Our aim is to find the share of Sn replaced by Ge at which Si3Sn (Fmm2) has a Young's modulus of 123.5 GPa, within 1.0 GPa. To this end we carry out a series of r2SCAN calculations in the unnamed plane-wave code. The only settings at which we can run the calculation are 0, 33.3, 66.7 and 100 %.

The search opens with a run at 66.7 %, which gives 115.9 GPa. This is too low, and a single run does not tell us which way to move, so we make a second run at 33.3 %. It gives 108.6 GPa. The last step went the wrong way, so we turn to the other side, to 100 %. It gives 124.1 GPa. This meets the target of 123.5 GPa within the tolerance, which brings the search to an end.